To find the biaxial strain in the (001) plane at which the in-plane stress of In5As4P (I-4) comes to 1.3 GPa (within 0.2 GPa), I ran PBEsol calculations in VASP 6.6.1. Keep in mind that calculations could only be done for -2, -1, +1 and +2 %.

A first run at +1 % yields 0.7 GPa. Here the physics helps: more stretching needs more tensile stress. With the current value too low, the search moves to +2 %, giving 1.4 GPa. That matches 1.3 GPa within tolerance, so the search is done. Exactly 1.3 GPa would fall at about +1.86 %, interpolated between the runs.